Finding a suitable density among crystals that contain platinum

In this example we search 11 crystals that contain platinum for one with a density of 11.25 g/cm³, within 0.30 g/cm³. Each candidate's density is calculated in turn with EAM in LAMMPS.

The table below lists the mean atomic mass of each candidate, which is already known.

\begin{tabular}{lrr}
\hline
candidate & structure & mean atomic mass (u) \\
\hline
FeCoPdPt & Pmmm & 104.07 \\
Ni2PdPt & Pmm2 & 104.72 \\
Ni7Pt & Fm-3m & 75.74 \\
CoCuPt & P3m1 & 105.85 \\
Fe3Ni8Pt & Pmmm & 69.35 \\
CoNiPt2 & Cmmm & 126.95 \\
Fe5Co4Ni3Pt2 & P4mm & 77.23 \\
Co2NiPt & R3m & 92.91 \\
Fe4Ni5Pt & P2/m & 71.19 \\
Au5Pt3 & P4mm & 196.26 \\
Pd2Pt3 & C2/m & 159.62 \\
\hline
\end{tabular}

Earlier results for crystals that contain platinum show that those with a higher mean atomic mass mostly have a higher density. We use this to guide our choice.

First, Co2NiPt: the calculation gives 12.86 g/cm³.

We are above the target, so we go to Ni7Pt, whose mean atomic mass is lower at 75.74 u. This gives 11.34 g/cm³.

That is close enough to the target of 11.25 g/cm³, so the search ends with this crystal.